At which share of Se replaced by Te does the lattice parameter a of Pb5Se3S2 (Fmmm) reach 5.9570 Å, within 0.0100 Å? We answer this with PBEsol calculations in VASP 6.6.1. Calculations are available only at 0, 16.7, 50, 83.3 and 100 %.

The search begins at 83.3 %, with a result of 6.1724 Å. The value is too high. To learn which way to move, a second run at 16.7 % is made, giving 6.0074 Å. Right direction, insufficient step: we continue to 0 % and obtain 5.9611 Å. No further adjustment is required, as this result meets the tolerance.

The complete sequence of runs is given in the table below.

```
share replaced (%)   a (Å)
83.3                6.1724
16.7                6.0074
0                   5.9611
```